We look for the biaxial strain in its plane that brings the minimum direct gap of WTeSe (single layer) to 1.23 eV, with a tolerance of 0.03 eV. Each run uses r2SCAN+D3(BJ) in the unnamed plane-wave code. You can run the calculation only at -2, -1, 0, +1 and +2 %.

You start at 0 % and obtain 1.48 eV.

Too high, and with only one point you cannot tell the direction. The next run, at +2 %, gives 1.25 eV. With this result the search is complete.